Locating a crystal of required density of states near the Fermi level among crystals that contain barium

Among 12 crystals that contain barium we look for a crystal whose density of states near the Fermi level is 0.193 states/eV per atom to within 0.010 states/eV per atom. Each candidate is calculated separately with r2SCAN+rVV10, using VASP 6.6.1. The structures were not relaxed with the method used here but were obtained earlier with PBEsol. Known mean atomic masses of the candidates:

```
candidate           mean atomic mass (u)
Ba2FeMoSe6 (I4/m)                  90.03
Ba2NbBiO6 (P4/mmm)                 67.25
Ba2MnFeO6 (P4/mmm)                 48.14
BaTi3O6 (P4/mmm)                   37.69
Ba2NbRuO6 (P4/mmm)                 56.46
Ba2NbFeO6 (P4/mmm)                 51.94
BaFe2Se4 (I4/m)                    80.70
Ba2TiNbO6 (P4/mmm)                 51.14
Ba3Al2Si2 (Immm)                   74.59
BaSrW2O6 (Fm-3m)                   68.86
BaPd2AsP (P4mm)                    91.21
Ba2HfTiSe6 (P-3m1)                 97.48
```

The choice is guided by a trend seen in earlier results for crystals that contain barium: where the mean atomic mass is higher, the density of states near the Fermi level is mostly higher.

For Ba2TiNbO6, chosen first, the result is 0.205 states/eV per atom. Since the value exceeds the target, we turn to a crystal with a lower mean atomic mass, Ba2MnFeO6 (48.14 u). Its result is 0.187 states/eV per atom. This crystal is the one sought, and the search ends.